Searching crystals that contain indium for a chosen minimum direct gap

Using HSE06 in VASP, we calculate the minimum direct gap of 11 crystals that contain indium one at a time until one reaches 2.022 eV, within 0.100 eV. The geometries were taken from an earlier relaxation with r2SCAN. The table below lists the mean atomic mass of each candidate, which is already known.

```
candidate           mean atomic mass (u)
Ga4InSb5 (R3m)                    100.25
InS (I4/mcm)                       73.44
AlIn2P3 (P3m1)                     58.26
GaIn3As4 (R3m)                     89.23
ScGaIn4N6 (Cm)                     54.83
YScIn2N4 (P2/m)                    52.44
AlIn3N4 (Cm)                       53.43
HfIn4Si2GeO14 (Cm)                 45.03
InP (wurtzite)                     72.90
Al3In2As3P2 (R3m)                  59.73
Al3InP4 (Amm2)                     39.96
```

Among crystals that contain indium, a higher mean atomic mass has mostly gone together with a smaller minimum direct gap in earlier results, and the search makes use of this. We begin with GaIn3As4, for which the calculation gives 0.323 eV. As the value is too low, the next candidate should have a lower mean atomic mass. For Al3In2As3P2, with 59.73 u, the calculation gives 1.666 eV. Drawing a straight line through the two most recent results, the target corresponds to a mean atomic mass of roughly 51.91 u. Of the candidates left, YScIn2N4 (52.44 u) is nearest, and its result is 3.175 eV. Fitting a straight line to the last two results places the target at a mean atomic mass of about 58.01 u. Among those left, AlIn2P3 with 58.26 u comes closest, and the calculation returns 2.028 eV. Since this result falls within the tolerance, this is the crystal that was sought, found after four runs.